Screening crystals that contain calcium for a target density

The task in this entry is to find, among 14 crystals that contain calcium, one whose density is 5.9 g/cm³ within 0.1 g/cm³. Each candidate is calculated separately with PBEsol in GPAW. Each candidate's mean atomic mass is given below. These values are known before the search starts.

| candidate | structure | mean atomic mass (u) |
|---|---|---|
| Ca2ZrTiO6 | P4/mmm | 31.52 |
| BaCaTi2O6 | Imm2 | 36.91 |
| CaSn3Te4 | Pm-3m | 113.33 |
| BaCaAg2Si2 | Pmm2 | 74.89 |
| CaTiO3 | R3m | 27.19 |
| Ca3Au8 | Im-3m | 154.18 |
| CaCdSn | P-62m | 90.40 |
| CaRh2O6 | P-31m | 37.99 |
| CaSeO4 | I4_1/a | 30.51 |
| Ca2TeSe | P4/mmm | 71.68 |
| Ca5Ga2As6 | Pbam | 60.72 |
| CaH2 | P6_3/mmc | 14.03 |
| CaMn2S3 | P-3m1 | 41.02 |
| Ca3NF3 | Pm-3m | 27.32 |

For crystals that contain calcium, earlier results show that a higher density mostly comes with a higher mean atomic mass. This guides my choice among the candidates.

For CaSn3Te4, the first candidate, the result is 6.1 g/cm³. Since the result lies above the target, I choose a candidate with a lower mean atomic mass. It is CaCdSn (90.40 u), and the result is 5.9 g/cm³. This is the crystal I was looking for.